Finding a crystal with the wanted elastic constant C11 among crystals of the WC type

The aim is to find, among 13 crystals of the WC type, one whose elastic constant C11 is 431.0 GPa to within 10.0 GPa. Each candidate is calculated in turn with SevenNet-0, using SevenNet.

The table below lists the formation energy for each candidate, taken from earlier calculations.

<table>
<tr><th>candidate</th><th>formation energy (eV/atom)</th></tr>
<tr><td>NbN</td><td>-0.987</td></tr>
<tr><td>NbNi</td><td>0.074</td></tr>
<tr><td>CuRh</td><td>0.066</td></tr>
<tr><td>MoN</td><td>-0.416</td></tr>
<tr><td>CuAg</td><td>0.126</td></tr>
<tr><td>NiPd</td><td>0.068</td></tr>
<tr><td>WN</td><td>-0.210</td></tr>
<tr><td>MoC</td><td>-0.077</td></tr>
<tr><td>RuW</td><td>-0.008</td></tr>
<tr><td>MoP</td><td>-0.639</td></tr>
<tr><td>CoW</td><td>0.078</td></tr>
<tr><td>CoRh</td><td>0.083</td></tr>
<tr><td>CuIr</td><td>0.099</td></tr>
</table>

For crystals of the WC type, earlier calculations suggest that the formation energy and the elastic constant C11 tend to move in opposite directions: a higher formation energy mostly means a lower elastic constant C11. That guides which candidate to try.

First up is CuRh, with an elastic constant C11 of 285.7 GPa.

Below the target. MoN has a lower formation energy, -0.416 eV/atom, and gives 424.4 GPa.

That fits the target of 431.0 GPa, so this crystal is the answer.